Sought is a crystal among 8 crystals that contain iridium whose maximum zone-centre phonon frequency without LO shift is 201.56 cm⁻¹ (within 7.00 cm⁻¹). Candidates are calculated one after the other with r2SCAN, using VASP.

The mean atomic mass is already known for each candidate and is listed below.

```
candidate   structure  mean atomic mass (u)
MgIr2Si       Heusler                 109.2
VIr            P4/mmm                 121.6
Al4CoIr        P4/mmm                  59.8
YIr         CsCl type                 140.6
Cu3Ir           Fm-3m                  95.7
IrMo             Pmma                 144.1
PtIr             R-3m                 193.7
Ir3Si      Cu3Au type                 151.2
```

For crystals that contain iridium, earlier results indicate that the maximum zone-centre phonon frequency without LO shift is mostly lower when the mean atomic mass is higher. This trend was applied when selecting candidates.

The search is started with IrMo. Its maximum zone-centre phonon frequency without LO shift is found to be 221.53 cm⁻¹.

The result is above the target. Ir3Si, whose mean atomic mass is higher (151.2 u), is calculated next, and 210.24 cm⁻¹ is obtained.

Too high a value is found, so the search moves to a higher mean atomic mass. For PtIr, with 193.7 u, 199.11 cm⁻¹ is obtained.

Since the result lies within the tolerance of the target, the search among the crystals is ended here, after three runs.